# Dependence of the band gap of WSe2 (P6_3/mmc) on biaxial strain in the (0001) plane

This section determines the biaxial strain in the (0001) plane at which the band gap of WSe2 (P6_3/mmc) reaches 0.923 eV, within 0.003 eV. The question is answered by calculations with LDA in GPAW 26.7.0. The atomic positions and cell shapes were taken from earlier relaxations carried out with r2SCAN+D3(BJ). For this purpose, computations are limited to the values 0, +0.75, +1.5 and +2.25 %.

At 0 %, the first run produces a value of 0.928 eV. Because the initial run employed an extreme setting and its result exceeded the target, the search can continue in one direction only. The setting +1.5 % is taken next and yields 0.901 eV. The target is enclosed by the values obtained at 0 % and +1.5 %. A run at +0.75 %, situated between the two, produces 0.914 eV. No available setting reproduces the target of 0.923 eV within the tolerance. It lies between the results for the neighbouring settings 0 % and +0.75 %, of which 0 % comes closer, giving 0.928 eV. A straight line through the two results reaches the target at approximately +0.27 %.

The runs described above are listed in the following table in the order in which they were carried out.

| strain (%) | band gap (eV) |
|---|---|
| 0 | 0.928 |
| 1.5 | 0.901 |
| 0.75 | 0.914 |